Crystals of four elements: search for a given formation energy

We searched 12 crystals of four elements for one with a formation energy of -3.652 eV/atom (within 0.080 eV/atom). Candidates were calculated one after another with r2SCAN in VASP 6.6.1.

The mean nearest-neighbour distance of each candidate was already known from earlier calculations and is listed below.

```
candidate	structure	mean nearest-neighbour distance (Å)
La4Zr2SiO12	R-3	2.0371
Mg3ZnSe2S2	Cmm2	2.4299
TaCoIrRu	Pmmm	2.6768
AlGaIn2As4	R3m	2.5013
Li2MgSnSe4	Pc	2.5386
CsLaSn2O6	P4/mmm	2.2172
Zr2TiTaSi8	Amm2	2.5313
ZnInSbTe	R3m	2.6901
BaTiFe2O6	R3	2.0118
Sc9InSn2B3	P-3m1	2.5226
Rb2AgSbCl6	Fm-3m	2.8641
Ga4GeSb2Te	Fmm2	2.5370
```

Earlier results had shown that, for crystals of four elements, the mean nearest-neighbour distance and formation energy mostly rise together, a larger mean nearest-neighbour distance going with a higher formation energy. This informed the choice.

A first calculation for Sc9InSn2B3 gave -0.641 eV/atom. Too high. The next candidate, La4Zr2SiO12, had a smaller mean nearest-neighbour distance of 2.0371 Å and came out at -3.656 eV/atom. This crystal met -3.652 eV/atom, which ended the search after two runs.